# Choosing among crystals of the Cu3Au type that contain gold by elastic constant C12

Exercise: which of 8 crystals of the Cu3Au type that contain gold has an elastic constant C12 of 149.8 GPa, within 3.0 GPa? The elastic constant C12 is calculated with PBEsol in VASP 6.6.1, one candidate at a time.

The table lists the formation energy for each candidate. These values come from earlier calculations.

| candidate | formation energy (eV/atom) |
|---|---|
| InAu3 | -0.114 |
| GaAu3 | -0.061 |
| Co3Au | 0.166 |
| AuRh3 | 0.196 |
| CuAu3 | -0.029 |
| AlAu3 | -0.219 |
| AuPt3 | 0.055 |
| AgAu3 | -0.051 |

For crystals of the Cu3Au type that contain gold, earlier results link the two properties: a higher formation energy mostly comes with a higher elastic constant C12. This tells us which candidate to try. We start with Co3Au. The result is 165.0 GPa. We are too high. A crystal with a lower formation energy should help. CuAu3 has -0.029 eV/atom and gives 157.8 GPa. Too high. We move to a lower formation energy and choose GaAu3 (-0.061 eV/atom). This gives 141.5 GPa. Fit a straight line to the last two results. The target then lies at a formation energy of roughly -0.045 eV/atom. So we take AgAu3, whose formation energy is -0.051 eV/atom. It gives 149.5 GPa. So this is the crystal we wanted. The search took four runs.